# Adjusting the share of Ta replaced by V to set the lattice parameter a of TaB2 (P6/mmm)

The aim was to find the share of Ta replaced by V that brings the lattice parameter a of TaB2 (P6/mmm) to 3.0094 Å, within a tolerance of 0.0050 Å, on the basis of PET-OMAD-S calculations carried out in UPET. Runs can be carried out only at 0, 33.3, 66.7 and 100 %, with no intermediate settings.

The search starts at 0 % with a result of 3.0876 Å. With the first run placed at one end of the range of settings and its result too high, all remaining candidates lie on a single side. Among them, 33.3 % comes next, and it gives 3.0492 Å. The linear estimate based on the last two runs is about 68 %, and the closest setting that can be used, 66.7 %, gives 3.0114 Å. With 3.0114 Å at 66.7 %, the target of 3.0094 Å is reached after three runs.

The table below lists all of the runs described above, in the order in which they were carried out.

```
share replaced (%)   a (Å)
0                   3.0876
33.3                3.0492
66.7                3.0114
```